### Finding a crystal with a given elastic constant C44 among crystals of two elements

Here is our question. Which of 11 crystals of two elements has an elastic constant C44 of 20.8 GPa, within 2.0 GPa? We calculate the elastic constant C44 for one candidate at a time, using CHGNet 0.3.0 in the chgnet package. For each candidate, the mean nearest-neighbour distance has been calculated before. These values are collected below.

\begin{tabular}{lrr}
\hline
candidate & structure & mean nearest-neighbour distance (Å) \\
\hline
Mg3Sc & Cu3Au type & 3.1961 \\
MgSe & rock salt & 2.7490 \\
HfRu & CsCl type & 2.8119 \\
NbIr3 & Cu3Au type & 2.7822 \\
PbTe & rock salt & 3.2873 \\
Mg2Cu & antifluorite & 2.7012 \\
TaN & WC type & 2.2383 \\
Rb2S & antifluorite & 3.3852 \\
ThN & rock salt & 2.5858 \\
CdS & zinc blende & 2.5720 \\
VC & rock salt & 2.0815 \\
\hline
\end{tabular}

The mean nearest-neighbour distance is a good guide here. For crystals of two elements, earlier results show that a larger mean nearest-neighbour distance mostly means a lower elastic constant C44. We choose candidates with this in mind.

The search starts at VC. There the elastic constant C44 is 36.8 GPa. The value lies above the target. The next candidate should have a larger mean nearest-neighbour distance. TaN has 2.2383 Å, and it gives 76.7 GPa. With TaN, we got further from the target. The rule of thumb did not work here. Other things besides the mean nearest-neighbour distance matter. The search goes on. The next candidate is Mg3Sc, selected for its larger mean nearest-neighbour distance of 3.1961 Å, since the previous value was too high. Its result is 16.9 GPa. The result is below what we want. We turn to HfRu, which has a smaller mean nearest-neighbour distance of 2.8119 Å. Its calculation gives 21.7 GPa. So this crystal matches the target of 20.8 GPa. We can stop the search now.